**A search among crystals of four elements for a given volume per atom**

Calculations with SevenNet-l3i5 in SevenNet 0.13.0, one candidate at a time, are to find which of 10 crystals of four elements has a volume per atom of 11.33 Å³ within 0.70 Å³. The table gives the known mean atomic mass of each candidate.

```
candidate	structure	mean atomic mass (u)
Cd5HgSe3S3	P3m1	91.31
Sc2AlInN4	Cmmm	35.97
Sc2Ge2Te4S	Cm	86.40
HfRuPb2O6	C2/m	79.00
RbYMg4Sb4	P2/m	75.86
CsKSiF6	F-43m	34.90
TiTaNbC3	Pm	59.63
Hf4Zn3SnO12	Im-3	61.04
Cu2HgSiS4	Pmn2_1	60.50
HfTiV2N4	P2/m	48.03
```

For crystals of four elements, earlier results show that a higher mean atomic mass mostly goes with a larger volume per atom, and this guides the choice. The search starts with Cd5HgSe3S3, which gives 28.22 Å³. Since the result lies above the target, the next candidate should have a lower mean atomic mass. The choice is HfTiV2N4 (48.03 u), giving 9.69 Å³. The result is too low, which points to a higher mean atomic mass. The next candidate is therefore TiTaNbC3, with a mean atomic mass of 59.63 u, and it gives 10.98 Å³. This crystal is therefore the one sought, found after three runs.